Picking out one of the crystals that contain oxygen by its band gap

The goal is a band gap of 1.925 eV, with a tolerance of 0.100 eV, among 12 crystals that contain oxygen. We work through them one by one with PBE calculations in VASP. Earlier calculations give us the formation energy for each candidate. They are collected here:

```
candidate,formation energy (eV/atom)
Co2TeO (C2/m),-0.0245
NaLi2Rh3O6 (C2/m),-1.2039
GaInCu2O4 (Pmma),-1.2075
BaCu2PbO4 (Amm2),-1.2029
V2ZnP4O14 (P-1),-2.1309
K2HgO2 (I4/mmm),-1.0818
LaYTaNbO8 (P2),-3.2255
ZrHf2GeO8 (P2),-3.0017
Sr2NbAgO6 (Fm-3m),-2.1315
Mn2FeO3 (P-3m1),-1.1630
Na2TaZnO4 (P-6m2),-1.8228
ZrWO5 (P1),-2.6336
```

The choice is guided by earlier results for crystals that contain oxygen, in which a higher formation energy mostly came with a smaller band gap.

We start with GaInCu2O4, and its band gap comes out at 0.354 eV. We're under the target, so the next candidate should have a lower formation energy. Sr2NbAgO6 has −2.1315 eV/atom, and it comes out at 0.000 eV. The rule of thumb doesn't hold for Sr2NbAgO6: the result got further from the target, so other things matter besides the formation energy. Since that's too low, we look for a lower formation energy. For LaYTaNbO8 the formation energy is −3.2255 eV/atom, and the result is 3.499 eV. Using a straight line through the two latest results, we'd want a formation energy of about −2.7334 eV/atom. Among those left, ZrWO5 is nearest at −2.6336 eV/atom, and its result is 1.936 eV. That is within the tolerance, so this crystal is the one we were looking for, found after four runs.